To identify which of 9 crystals that contain magnesium has a density of 8.0 g/cm³ within 0.1 g/cm³, we compute the density of individual candidates sequentially with PET-MAD-S 1.6 in UPET. Known values of mean atomic mass for the candidates are given below.

| candidate | structure | mean atomic mass (u) |
|---|---|---|
| Mg2AsN3 | Cmc2_1 | 27.6 |
| MgTiCu2Te4 | I-4 | 88.7 |
| MgAg4Sb2 | R-3m | 99.9 |
| Li2MgTl | Heusler | 60.6 |
| MgCdSe2 | P6_3mc | 73.7 |
| K2MgZnF6 | Fm-3m | 28.2 |
| Mg3Al | P6_3/mmc | 25.0 |
| Y2MgSb2 | P4/mbm | 89.1 |
| BaMgF4 | R-3m | 39.6 |

Earlier results for crystals that contain magnesium show that those with a higher mean atomic mass mostly also have a higher density. This tendency guides the choice of candidates.

We begin with BaMgF4, for which the density comes out as 4.5 g/cm³. This result is too low, so a crystal with a higher mean atomic mass is chosen next: MgAg4Sb2, with a mean atomic mass of 99.9 u. It gives 7.9 g/cm³. This crystal is therefore the one sought, and the search ends after two runs.